Screening crystals of space group I4/mmm for a chosen density

Which of 14 crystals of space group I4/mmm has a density of 6.2 g/cm³, within 0.3 g/cm³? I calculated the density with SevenNet-l3i5 in SevenNet 0.13.0, one candidate at a time.

The known mean atomic mass of the candidates is as follows.

| candidate | mean atomic mass (u) |
|---|---|
| Sr2Ti2As2OF2 | 52.8 |
| Sn4PbSe5 | 107.7 |
| BaSrNbAlO6 | 44.1 |
| Al4Co2RhRu | 53.7 |
| Cs2SnPbBr6 | 107.1 |
| Sc2AlInN4 | 36.0 |
| YSc2AlN4 | 32.7 |
| CoNi3Si8 | 38.3 |
| LaPt2Si2 | 117.0 |
| CsO2 | 55.0 |
| La | 138.9 |
| MgPd3 | 85.9 |
| Na2HgO2 | 55.7 |
| Au8Sn | 188.3 |

I relied on a trend seen in earlier results for crystals of space group I4/mmm: where the mean atomic mass is higher, the density is mostly higher as well. The first candidate is Cs2SnPbBr6, and its density comes out as 4.2 g/cm³. That is too low, so I turned next to a crystal with a higher mean atomic mass: La, whose mean atomic mass is 138.9 u. It gives 6.1 g/cm³. So this is the crystal that the search was meant to find, reached after two runs.